Calculations with PBEsol in VASP 6.6.1 are used to find the share of Zn replaced by Be at which the lattice parameter b of Mg3Zn3Cd2S8 (Cmm2) comes to 7.57 Å, within 0.02 Å. The available runs cover 0, 33.3, 66.7 and 100 % and nothing in between.

At 66.7 %, the first calculation yields 7.69 Å. The result lies above the target, and one run cannot tell whether to raise or lower the setting. A second run at 100 % probes this and gives 7.57 Å. This result falls inside the tolerance, and the search stops here.